This search looked for the biaxial strain in the (0001) plane at which GaInAsP (P3m1) had a minimum direct gap of 0.350 eV, within 0.004 eV. All runs used r2SCAN in VASP 6.6.1. The available settings were -2.4, -1.6, -0.8 and 0 %, and no runs were made at other values.

We started at 0 %, which gave 0.267 eV.
The opening run sat at one end of the range of settings, and its result was too low. That left settings on one side only, and the run at -1.6 % that followed gave 0.333 eV.
Since the last step had not gone far enough, the next run was at -2.4 %. The result was 0.349 eV.
This met the requirement, and no further runs were made.